**Adjusting biaxial strain in the (001) plane to obtain a given minimum direct gap for ZrHf3O8 (Amm2)**

Using VASP with r2SCAN, I determine at which biaxial strain in the (001) plane the minimum direct gap of ZrHf3O8 (Amm2) is 5.056 eV, to within 0.020 eV. For the structures, I used those obtained earlier by relaxation with PBE. The protocol allows runs at -0.8, 0, +0.8 and +1.6 % and at no other settings.

At 0 %, the first calculation yields 5.004 eV. Too low so far. Since a single point does not tell me the direction, I run at +1.6 % as well and obtain 4.730 eV. That was the wrong direction. Next I take -0.8 %, on the other side, with a result of 5.055 eV. This is within the tolerance, so I stop here.

All runs described so far are summarized below in the order in which I carried them out.

| strain (%) | minimum direct gap (eV) |
|---|---|
| 0 | 5.004 |
| 1.6 | 4.730 |
| -0.8 | 5.055 |